For Si7Ge (Cmm2), the pressure giving a volume per atom of 20.94 Å³ within 0.06 Å³ is located with PBE calculations in GPAW. The accessible settings are limited to 0, 1.5, 3 and 4.5 GPa.

The first run, at 0 GPa, gives 22.08 Å³.
The result is too high. It is known that pressure lowers the volume per atom, which points to 1.5 GPa. The run at 1.5 GPa gives 21.67 Å³.
A linear estimate from the last two runs puts the target at about 4.2 GPa. The nearest setting available is 4.5 GPa, which gives 20.96 Å³.
This is within tolerance: 4.5 GPa gives 20.96 Å³, found in three runs.

For reference, the complete sequence of runs is tabulated below.

```
pressure (GPa)  volume per atom (Å³)
0                              22.08
1.5                            21.67
4.5                            20.96
```